Density of Zn3Cd2Se2S3 (R3m) as a function of biaxial strain in the (0001) plane

This section finds, by LDA calculations in VASP, the biaxial strain in the (0001) plane at which the density of Zn3Cd2Se2S3 (R3m) comes within 0.01 g/cm³ of 5.00 g/cm³. Calculations are available only at -1.6, -0.8, 0, +0.8 and +1.6 %.

Run 1: 0 %, result 5.10 g/cm³.

The result is too high. The next setting, +1.6 %, was taken on the side indicated by the fact that stretching a crystal usually lowers its density. It gave 5.00 g/cm³. This is within the tolerance of the target, and the search ends.